For YGeSbS4 (I-4m2), the pressure is varied until the volume per atom comes to 22.2 Å³ within 0.1 Å³. Method: PBEsol, program: GPAW. Calculations can be carried out at 0, 1, 2 and 3 GPa and at no other settings.

The first run is made at 0 GPa. Result: 22.5 Å³.

Result so far: too high. It is known that pressure lowers the volume per atom. Accordingly, 1 GPa was run next and gave 22.1 Å³.

This is within the tolerance, and the search ends.

Interpolation between the runs puts the exact value of 22.2 Å³ at about 0.75 GPa.